Among 11 crystals of space group P3m1, one with a minimum optical phonon frequency of 62.2 cm⁻¹, within 5.0 cm⁻¹, was searched for by calculating candidates one by one with PBEsol in GPAW. As a starting point, the following table gives the bulk modulus of each candidate from earlier calculations.

```
candidate    bulk modulus (GPa)
Zn2BeSeS2                 77.90
Hg2TeS                    47.75
Si2PbC3                  168.23
In4Sb2AsP                 50.76
NbWSiC                   254.44
Ag2PbAsI                  40.61
AlGaBAs3                  82.86
Al3BiSbAs                 53.49
GaInAs2                   61.84
Zn3Cd3Se2S4               64.70
TaNbC                    254.12
```

In earlier results for crystals of space group P3m1, those with a higher bulk modulus were mostly found to have a higher minimum optical phonon frequency, and the candidates were selected accordingly.

The first candidate, Al3BiSbAs, gives a minimum optical phonon frequency of 36.8 cm⁻¹. The result falls short of the target. Moving to a higher bulk modulus, we calculated AlGaBAs3 (82.86 GPa) and obtained 57.1 cm⁻¹. With the value below the target, we turned to TaNbC, whose bulk modulus is higher at 254.12 GPa, giving 148.9 cm⁻¹. With the value above the target, we turned to Si2PbC3, whose bulk modulus is lower at 168.23 GPa, giving 103.8 cm⁻¹. With the results in hand and the search rule applied, the wanted crystal is expected to have a bulk modulus between 82.86 GPa and 168.23 GPa. Among the candidates not yet tried, none lies in that range, and the search therefore ends here. The closest value was found for AlGaBAs3, namely 57.1 cm⁻¹.